The question: which of 9 crystals that contain carbon has a maximum zone-centre phonon frequency without LO shift of 681 cm⁻¹, within 20 cm⁻¹? The maximum zone-centre phonon frequency without LO shift is calculated with PBEsol in VASP, for one candidate at a time.

Each candidate's mean nearest-neighbour distance is already known from earlier work. Here they are.

```json
[
  {"candidate": "Ta2WMoC4", "structure": "Pmm2", "mean nearest-neighbour distance (Å)": 2.21},
  {"candidate": "Zr2HfCN2", "structure": "P-3m1", "mean nearest-neighbour distance (Å)": 2.26},
  {"candidate": "VAlC2", "structure": "R3m", "mean nearest-neighbour distance (Å)": 1.89},
  {"candidate": "PbCO3", "structure": "Pnma", "mean nearest-neighbour distance (Å)": 1.55},
  {"candidate": "SiC7", "structure": "P-43m", "mean nearest-neighbour distance (Å)": 1.63},
  {"candidate": "Hf3TaC4", "structure": "Pm-3m", "mean nearest-neighbour distance (Å)": 2.28},
  {"candidate": "HfWCN", "structure": "P3m1", "mean nearest-neighbour distance (Å)": 2.20},
  {"candidate": "TaNbC2", "structure": "R-3m", "mean nearest-neighbour distance (Å)": 2.22},
  {"candidate": "Si3SnC4", "structure": "Cm", "mean nearest-neighbour distance (Å)": 1.92}
]
```

Among crystals that contain carbon, a larger mean nearest-neighbour distance mostly goes with a lower maximum zone-centre phonon frequency without LO shift. We use this to choose the next candidate. The first candidate is HfWCN. Its maximum zone-centre phonon frequency without LO shift comes out at 727 cm⁻¹. The result is above the target. We move to Zr2HfCN2, with a larger mean nearest-neighbour distance of 2.26 Å. Its result is 599 cm⁻¹. A straight line through the last two results puts the target at a mean nearest-neighbour distance of about 2.22 Å. Of the candidates left, TaNbC2 comes nearest, at 2.22 Å, and it gave 673 cm⁻¹. That matches 681 cm⁻¹. The search ends after three runs.